The goal is a density of 4.21 g/cm³ for ZnS (R3m), give or take 0.01 g/cm³. The question is what strain along [1-100] under uniaxial stress gets there. We use r2SCAN calculations in the unnamed code to find out. Runs were possible at a fixed set of settings only. These were -4.5, -3, -1.5 and 0 %.

At 0 %, the calculation gives 4.13 g/cm³. It is known that stretching a crystal usually lowers its density. With the value too low, the search turns to -1.5 %. The result there is 4.16 g/cm³.

Draw a straight line through the last two points. It reaches the target near -4.0 %. At -4.5 %, the nearest option, the result is 4.21 g/cm³. This is close enough to the target of 4.21 g/cm³. The search stops after three runs.